Finding the biaxial strain in the (0001) plane at which SiO2 (P3_221) reaches a set band gap

I want the biaxial strain in the (0001) plane at which SiO2 (P3_221) has a band gap of 5.72 eV, to within 0.01 eV. The runs are optB88-vdW calculations in CP2K 2026.2. I did not relax the structures with the method used for these numbers. They were relaxed with r2SCAN first. Runs are possible at -2, -1, 0, +1 and +2 % only, so I have to work with those points.

At 0 % the first run gives 5.85 eV.

That is too high, and one run does not tell me which way to move, so I try +2 % next. It gives 5.72 eV. Close enough to 5.72 eV. I stop the search after two runs.